Which of 11 crystals of space group P6_3/mmc that contain carbon has a density of 5.36 g/cm³, within 0.08 g/cm³? We calculate the density with SevenNet-l3i5 in SevenNet, one candidate at a time.

The mean atomic mass of every candidate is already known:

```
candidate	mean atomic mass (u)
Cr2AlC	35.7
Ti2AlC	33.7
Cr2GeC	47.2
Ti2GeC	45.1
Ta3Al3C5	62.2
Zr3AlC2	54.1
Zr2InC	77.3
Nb2PC	57.2
Zr3Al3C5	37.7
Ti2GaC	44.4
Ti2InC	55.6
```

Among crystals of space group P6_3/mmc that contain carbon, earlier results show that a higher mean atomic mass mostly goes with a higher density. This guides the choice.

We start with Ti2AlC. Its density comes out as 4.00 g/cm³. The value is too low. Next comes Cr2GeC, with a higher mean atomic mass of 47.2 u, and it gives 6.96 g/cm³. By a straight line through the last two results, the target lies near a mean atomic mass of 39.9 u. Closest among those left is Zr3Al3C5 with 37.7 u, and it gives 5.07 g/cm³. Since the value is too low, we choose Ti2GaC, whose mean atomic mass is higher at 44.4 u. Its result is 5.35 g/cm³. This is the crystal sought. The search takes four runs in all.